The task is to find, among 11 crystals that contain barium, one whose formation energy equals -2.18 eV/atom within 0.10 eV/atom. Calculations with PBE in VASP 6.6.1 are done one candidate at a time. Each candidate is listed with its mean atomic mass, which is known beforehand.

| candidate | mean atomic mass (u) |
|---|---|
| BaNiCuAs2 (I-4m2) | 82 |
| BaZrTe3 (P6_3/mmc) | 122 |
| BaLaTiAlO6 (F-43m) | 45 |
| BaSrTi2S6 (P-6m2) | 51 |
| Ba2Pd4Sb3P (P4mm) | 110 |
| Cs8BaPbBr12 (R-3) | 108 |
| Ba2BiSbO6 (Fm-3m) | 70 |
| Ba2ZrO4 (I4/mmm) | 61 |
| BaSc2Si2 (P4mm) | 57 |
| BaSrZrTiO6 (Pmm2) | 46 |
| Ba2CrNiO6 (P4/mmm) | 48 |

Earlier results suggest a rule that holds for crystals that contain barium. Where the mean atomic mass is higher, the formation energy is mostly higher as well. We follow this rule in choosing candidates.

First, Ba2ZrO4 is calculated. Its formation energy is -3.09 eV/atom.

The value is too low. A higher mean atomic mass is called for, so BaNiCuAs2 comes next (82 u). The result is -0.57 eV/atom.

A straight line through the last two results puts the target at a mean atomic mass of about 69 u. Of the remaining candidates, Ba2BiSbO6 comes nearest, at 70 u. It gives -2.03 eV/atom.

This search closes without a result after three runs. Its guiding rule and the values found so far point to a mean atomic mass above 61 u and below 70 u. No candidate left untried lies in that window. The best approach was -2.03 eV/atom, for Ba2BiSbO6.